Goal: among 12 films with (10-10) faces, find one with a surface energy of 0.639 J/m² within 0.100 J/m². The surface energy is computed with PET-OMAD-S in UPET for one candidate after another.

From earlier calculations I already have the mean nearest-neighbour distance of every candidate. They are listed here.

```
candidate         crystal structure    film  mean nearest-neighbour distance (Å)
InN(10-10)                 wurtzite  12.3 Å                                2.112
CuAu5Sn6(10-10)               P-3m1   7.5 Å                                2.705
CuSn(10-10)               NiAs type  10.6 Å                                2.556
LiGaS2(10-10)                 P-3m1  18.3 Å                                2.457
Zn(10-10)                       hcp  11.5 Å                                2.617
GaP(10-10)                 wurtzite  10.1 Å                                2.311
Sn3Te2Se(10-10)               P-3m1  15.1 Å                                2.925
HfNbC2(10-10)                  R-3m   4.6 Å                                2.082
Pd2Si(10-10)                  P-62m  16.7 Å                                2.431
MgTe(10-10)                  P6_422  10.3 Å                                2.739
AlGa2N3(10-10)                P-3m1   7.7 Å                                1.933
Al2GaInO6(10-10)              P-3m1   5.4 Å                                1.866
```

Earlier results for films with (10-10) faces show that those with a larger mean nearest-neighbour distance mostly have a lower surface energy. This relation guides the choice among the candidates.

1. I began with InN(10-10). Its surface energy comes out as 1.327 J/m².
2. Since the result is above the target, I picked a crystal with a larger mean nearest-neighbour distance: GaP(10-10), at 2.311 Å. It gives 0.756 J/m².
3. A straight line through the last two results puts the target at a mean nearest-neighbour distance of about 2.352 Å. Of the remaining candidates, Pd2Si(10-10) comes nearest (2.431 Å), and it gives 1.693 J/m².
4. This is against the rule of thumb: Pd2Si(10-10) lies further from the target than before. Other factors besides mean nearest-neighbour distance play a part, so I keep searching. Since the result is above the target, I picked a crystal with a larger mean nearest-neighbour distance: MgTe(10-10), at 2.739 Å. It gives 0.377 J/m².
5. A straight line through the last two points gives a target mean nearest-neighbour distance of roughly 2.678 Å. Among those left, CuAu5Sn6(10-10) is closest at 2.705 Å, and its result is 0.677 J/m².

That is within tolerance of the target, so this is the crystal the search was for.